This search goes through 12 crystals of space group P4/mmm that contain bromine, one at a time, until one shows a shear modulus of 9 GPa within 1 GPa. Method: PET-MAD-S 1.6 in UPET 0.3.1. From earlier calculations, formation energy for each candidate is as follows.

| candidate | formation energy (eV/atom) |
|---|---|
| Cs2CuBiBr6 | -1.31 |
| ZnCd2Br4F2 | -1.45 |
| In2BrF | -1.04 |
| Sc2PBrCl2 | -1.78 |
| CsSrBrCl2 | -2.56 |
| NaLiBr2 | -1.85 |
| Cs2AuSbBr6 | -1.23 |
| LaSc2S4Br | -2.16 |
| Na2BrF | -2.21 |
| NaAgBr2 | -1.23 |
| BaSrLi2Br6 | -2.16 |
| CsSnI2Br | -1.29 |

Earlier results for crystals of space group P4/mmm that contain bromine show that those with a higher formation energy mostly have a lower shear modulus. This guides the choice.

Starting with ZnCd2Br4F2: 11 GPa. The value lies above the target. A higher formation energy is called for, and Cs2CuBiBr6, at -1.31 eV/atom, gives 11 GPa. Since the value is too high, Cs2AuSbBr6 is tried next for its higher formation energy of -1.23 eV/atom. It gives 9 GPa. Close enough to 9 GPa, so this crystal is the one looked for.